# Pressure at which TiWO5 (I4mm) attains the wanted mean nearest-neighbour distance

For TiWO5 (I4mm), the pressure giving a mean nearest-neighbour distance of 1.8008 Å within 0.0020 Å is located with PET-MAD-S 1.6+D3(BJ) calculations in UPET. Only 0, 3, 6, 9 and 12 GPa are supported as settings for new runs.

The calculation at 6 GPa yields 1.8180 Å.

It is known that pressure usually brings the atoms closer together. With the current value too high, 12 GPa was therefore chosen next, and 1.8012 Å was obtained. Since the target is reached within the tolerance, the search is complete.